This entry determines, by PBEsol calculations in VASP 6.6.1, the strain along [0001] under uniaxial stress at which Ga2PN (R3m) attains a mean nearest-neighbour distance of 2.060 Å within 0.001 Å. The available settings are limited to -2.4, -1.6, -0.8 and 0 %. No other settings can be run.

I start at 0 % and obtain 2.064 Å.
I next try -1.6 %, because the current value is too high and stretching a crystal usually moves its atoms apart. The run gives 2.056 Å.
A linear estimate from the last two runs puts the target near -0.80 %. I run at -0.8 %, the closest available setting, and get 2.060 Å.
This result lies close enough to 2.060 Å, and the search ends after three runs.

Below, in order of execution, are all the runs covered in this entry.

| strain (%) | mean nearest-neighbour distance (Å) |
|---|---|
| 0 | 2.064 |
| -1.6 | 2.056 |
| -0.8 | 2.060 |